The aim is to find the biaxial strain in the (0001) plane for which BN (P6_3/mmc) has a volume per atom of 8.86 Å³, to within 0.04 Å³. Calculations with rev-vdW-DF2, carried out in VASP, serve this purpose. The set of permitted settings comprises -3, -2, -1 and 0 % and nothing beyond these.

The first run, at -2 %, gives 8.55 Å³. It is known that stretching a crystal usually gives it more volume. As the value at this stage is too low, the search proceeds to -1 %, which gives 8.74 Å³.

The last two runs, joined by a straight line, indicate the target at roughly -0.4 %. The closest setting that can be used is 0 %, where the result is 8.93 Å³. No available setting reproduces the target of 8.86 Å³ within the tolerance. It lies between the results for the neighbouring settings -1 % and 0 %, of which 0 % comes closer, giving 8.93 Å³. A straight line through the two results reaches the target at approximately -0.4 %.

The following table summarizes all runs in the order in which they were performed.

\begin{tabular}{lr}
\hline
strain (\%) & volume per atom (Å³) \\
\hline
-2 & 8.55 \\
-1 & 8.74 \\
0 & 8.93 \\
\hline
\end{tabular}